This section describes a search among 9 aluminium-doped crystals for a change in volume per atom of -0.75 % (tolerance 0.06 %). Candidates were calculated sequentially with HISS in the unnamed plane-wave code. Each candidate's distance to the site's neighbours is already known from earlier calculations, and the values are tabulated as follows.

| candidate | crystal structure | defect | mean distance to neighbours (Å) |
|---|---|---|---|
| BaSi2 | P4_332 | Al-doped, cell of 48 atoms | 2.51 |
| Nb | bcc | Al-doped, cell of 32 atoms | 2.85 |
| CdSiSnO5 | C2/c | Al-doped, cell of 32 atoms | 1.74 |
| Ti10Si3Ge3 | P-62m | Al-doped, cell of 32 atoms | 2.74 |
| Nb3In | Pm-3n | Al-doped, cell of 32 atoms | 2.87 |
| W | bcc | Al-doped, cell of 32 atoms | 2.76 |
| YSi2 | I4_1/amd | Al-doped, cell of 30 atoms | 2.38 |
| In4CdP4S | R3m | Al-doped, cell of 40 atoms | 2.40 |
| Ti5Si3 | P6_3/mcm | Al-doped, cell of 48 atoms | 2.72 |

Earlier results for aluminium-doped crystals show that those with a larger distance to the site's neighbours mostly have a smaller change in volume per atom, and this trend was used to guide the choice of candidates.

We began with Al-doped W, obtaining a change in volume per atom of -0.28 %. The value lies above the target. The next candidate, Al-doped Nb3In, has a larger distance to the site's neighbours of 2.87 Å and yields -0.75 %. The search thus ends with this crystal, whose value agrees with the target of -0.75 % within the tolerance.